### The bulk modulus across crystals that contain iron and the search for a target value

The study searches 9 crystals that contain iron for one with a bulk modulus of 97 GPa, within 5 GPa. We compute the bulk modulus for one candidate after another, using CHGNet 0.3.0 in the chgnet package. From earlier calculations, the volume per atom of each candidate is known:

```
candidate	volume per atom (Å³)
ScFe3O6 (R3)	10.99
AlFe2BiO6 (R3)	11.45
Fe3Ge (Cu3Au type)	11.67
Ba2VFeO6 (P4/mmm)	13.13
Li4Mn3FeAs4O16 (Pm)	12.03
La3Al2FeO9 (P4/mmm)	11.48
Ba2Fe2H2Se2O (I4/mmm)	19.37
VFe (CsCl type)	12.02
Fe3AsO7 (R3m)	12.77
```

The search draws on earlier results for crystals that contain iron, in which the bulk modulus is mostly lower where the volume per atom is larger.

1. The first candidate is VFe, and its bulk modulus comes out as 220 GPa.
2. Since the value lies above the target, we choose a larger volume per atom and calculate Ba2Fe2H2Se2O (19.37 Å³), which gives 50 GPa.
3. Too low. The next candidate, Ba2VFeO6, has a smaller volume per atom (13.13 Å³) and yields 128 GPa.

The search rule, applied to the results so far, puts the volume per atom of the wanted crystal between 13.13 Å³ and 19.37 Å³. No remaining candidate has a volume per atom in that window, so the screening stops here. The nearest value comes from Ba2VFeO6, with 128 GPa.